### Selection of a crystal from crystals of space group C2/m by its transverse speed of sound

Which of 11 crystals of space group C2/m has a transverse speed of sound of 2.736 km/s, within 0.040 km/s? This was determined by calculating the transverse speed of sound of one candidate at a time in MACE 0.3.16 with MACE-MPA-0.

The following table lists the previously calculated volume per atom of each candidate.

| candidate | volume per atom (Å³) |
|---|---|
| MnCdTe2 | 26.749 |
| Sc2C3N6 | 11.492 |
| Ta4Co7Cu | 12.810 |
| Ba2LaNbO6 | 16.674 |
| Mn2ZnNi4Ge | 12.135 |
| BaZrAl8 | 20.761 |
| CaZnO2 | 12.249 |
| AlGa2Ag3O6 | 12.191 |
| Co7Cu | 11.047 |
| Fe2Ni5 | 11.235 |
| Ti3Pb2O8 | 14.116 |

For crystals of space group C2/m, earlier results show that a larger volume per atom mostly goes with a lower transverse speed of sound. This was used to guide the choice.

Sc2C3N6 was calculated first and gives 4.328 km/s. This is too high, so a crystal with a larger volume per atom is taken next: BaZrAl8, with a volume per atom of 20.761 Å³. It gives 2.757 km/s. This crystal meets the tolerance and is the one that was looked for.